Among 16 crystals that contain scandium, one is sought with a band gap of 1.2 eV, within 0.1 eV. Since each band gap must be calculated with revTPSS in VASP, the candidates are taken one by one. The crystal structures had been relaxed with PBEsol before these calculations.

The mean atomic mass is already known for each candidate and is listed below.

```json
[
  {"candidate": "ScNbPb2O6", "structure": "P4/mmm", "mean atomic mass (u)": 64.8},
  {"candidate": "ScNi", "structure": "CsCl type", "mean atomic mass (u)": 51.8},
  {"candidate": "ScZr3N", "structure": "Cmcm", "mean atomic mass (u)": 66.5},
  {"candidate": "ScPd2Sn", "structure": "Heusler", "mean atomic mass (u)": 94.1},
  {"candidate": "YScInN3", "structure": "Imm2", "mean atomic mass (u)": 48.5},
  {"candidate": "La2Sc2Si3", "structure": "P-6m2", "mean atomic mass (u)": 64.6},
  {"candidate": "ScPt", "structure": "CsCl type", "mean atomic mass (u)": 120.0},
  {"candidate": "ScPb2SbO6", "structure": "Fm-3m", "mean atomic mass (u)": 67.7},
  {"candidate": "Sc2CuAg", "structure": "P4mm", "mean atomic mass (u)": 65.3},
  {"candidate": "ScAl2GaN4", "structure": "Pm", "mean atomic mass (u)": 28.1},
  {"candidate": "ScAl2InN4", "structure": "I-4", "mean atomic mass (u)": 33.7},
  {"candidate": "ScZnAlO4", "structure": "R3m", "mean atomic mass (u)": 28.8},
  {"candidate": "ScInO3", "structure": "R3c", "mean atomic mass (u)": 41.6},
  {"candidate": "Sc3AlO6", "structure": "R3", "mean atomic mass (u)": 25.8},
  {"candidate": "YScAlN3", "structure": "I4mm", "mean atomic mass (u)": 33.8},
  {"candidate": "ScTe", "structure": "P6_3/mmc", "mean atomic mass (u)": 86.3}
]
```

For crystals that contain scandium, earlier results indicate that a higher mean atomic mass mostly goes with a smaller band gap, and the choice of candidates is guided by this.

We begin with Sc2CuAg, which gives 0.0 eV.

This is too low, so a crystal with a lower mean atomic mass is chosen next: ScInO3, with a mean atomic mass of 41.6 u. It gives 2.9 eV.

The last two results indicate, by a linear estimate, a mean atomic mass of roughly 55.5 u. Among those left, ScNi with 51.8 u is nearest, and its result is 0.0 eV.

According to a straight line through the last two points, the target lies at a mean atomic mass of about 47.6 u. The remaining candidate closest to this is YScInN3 (48.5 u), giving 1.2 eV.

Since this is within the tolerance, this crystal is the one that was looked for.